Screening of crystals of space group Cm for a specified minimum optical phonon frequency

Which of the 12 crystals of space group Cm has a minimum optical phonon frequency of 42.18 cm⁻¹, within 3.00 cm⁻¹? To answer this, candidates were calculated one after another with PBE in the unnamed code. Earlier calculations provide the bulk modulus of each candidate. These are collected in the following table.

| candidate | bulk modulus (GPa) |
|---|---|
| AlWMo2N4 | 126.49 |
| Sc2AlInN4 | 192.69 |
| TaNb2Sb3 | 129.69 |
| Al3InO6 | 158.81 |
| AlGaInN3 | 157.02 |
| Al4SbAs2P | 64.52 |
| Y2SiGeO7 | 128.15 |
| Mg2ZnCdO4 | 109.74 |
| GaIn5As6 | 50.11 |
| WMoSi2Ge2 | 187.16 |
| GaIn2Sb2P | 45.68 |
| Ga5InP6 | 72.90 |

Earlier data for crystals of space group Cm suggest that the bulk modulus and the minimum optical phonon frequency vary together: where the bulk modulus is higher, the minimum optical phonon frequency is mostly higher as well. The choice of candidates followed this pattern.

The first candidate, Al4SbAs2P, gave a minimum optical phonon frequency of 63.40 cm⁻¹.

With the result above the target, the search moved to GaIn2Sb2P, whose bulk modulus is lower at 45.68 GPa, and obtained 45.09 cm⁻¹.

As the value lies within the tolerance, this is the crystal sought, found after two runs.